Screening crystals of space group P6/mmm by volume per atom

Among 9 crystals of space group P6/mmm, the aim is one with a volume per atom of 16.716 Å³, within 0.400 Å³. Candidates are calculated one after another with WC in Quantum ESPRESSO. The mean atomic mass of each candidate is already known and is listed below.

| candidate | mean atomic mass (u) |
|---|---|
| LaCu2 | 88.67 |
| LaGa2 | 92.79 |
| LaAu2 | 177.62 |
| Ti | 47.87 |
| WSi2 | 80.00 |
| ScNi3B2 | 40.44 |
| LaPd5 | 111.83 |
| LaAg2 | 118.22 |
| YGa2 | 76.12 |

Earlier results for crystals of space group P6/mmm show that those with a higher mean atomic mass mostly have a larger volume per atom. I used this to choose the candidates.

I started with YGa2. Its volume per atom comes out as 20.323 Å³. Too high. I moved to a lower mean atomic mass with ScNi3B2 (40.44 u), which gives 10.219 Å³. The last two results give a linear estimate of about 63.38 u for the mean atomic mass. Among the remaining candidates, Ti is nearest at 47.87 u. It gives 16.505 Å³. So this crystal is the one that was wanted, and no further candidates need to be checked.